We search among 9 crystals that contain sodium for one with an effective electron mass of 0.37 mₑ within 0.01 mₑ, computing one candidate after the other with rSCAN in GPAW 26.7.0.

For each candidate, the table gives the minimum direct gap known from earlier calculations.

| candidate | minimum direct gap (eV) |
|---|---|
| NaCl (rock salt) | 5.9 |
| NaAgBrCl (R3m) | 2.9 |
| Na3Sb (P6_3/mmc) | 0.8 |
| NaLi7O4 (P-43m) | 5.2 |
| Na2TeBr6 (Fm-3m) | 2.3 |
| NaBr (rock salt) | 4.9 |
| NaLiS (half-Heusler) | 3.7 |
| NaAgIBr (R3m) | 2.6 |
| Na2PdC2 (P-3m1) | 1.1 |

We let earlier results guide the choice: for crystals that contain sodium, the effective electron mass is mostly larger where the minimum direct gap is larger.

NaLi7O4 comes first. Its effective electron mass is 0.64 mₑ. We need a smaller minimum direct gap and take Na2TeBr6, with 2.3 eV. It returns 0.37 mₑ. This meets the target 0.37 mₑ, so this crystal is the one we look for. The search ends after two runs.